Among 12 crystals of three elements, we look for one whose exciton binding energy is 0.322 eV, allowing 0.050 eV. Each candidate's exciton binding energy is calculated in turn using HSE06+BSE in VASP 6.6.1. All structures had been relaxed with HSE06 before the properties were calculated with a different method.

For reference, the table lists the refractive index at 589 nm with excitons of each candidate, taken from earlier calculations.

```
candidate,structure,"refractive index at 589 nm, with excitons"
ScB3N4,P-43m,2.49
Li2MoO4,spinel,1.89
MgCN2,I-42d,1.78
YAgO2,P6_3/mmc,2.32
TiSnO4,I-4m2,2.31
ZnCN2,I-42d,1.98
SnSiO4,P6_3,1.60
NbAlO4,C2/m,2.07
YAsO3,R3m,1.97
MnWO4,P2/c,2.43
BaTiO3,Amm2,2.38
MgCN2,R-3m,1.94
```

Earlier results for crystals of three elements show that those with a higher refractive index at 589 nm with excitons mostly have a smaller exciton binding energy, and we use this to guide the choice of the next candidate. The first candidate is MgCN2 (I-42d), whose exciton binding energy comes out at 1.410 eV. The value is too high. A higher refractive index at 589 nm with excitons should help, so we take TiSnO4, whose refractive index at 589 nm with excitons is 2.31, and obtain 0.784 eV. That is too high, so the next candidate should have a higher refractive index at 589 nm with excitons: MnWO4, with 2.43, which gives 0.412 eV. Taking the last two results as points on a straight line places the target at a refractive index at 589 nm with excitons near 2.46. With 2.49, ScB3N4 is the nearest remaining candidate. It gives 0.326 eV. The search is thus finished after four runs, since this crystal is the one we set out to find.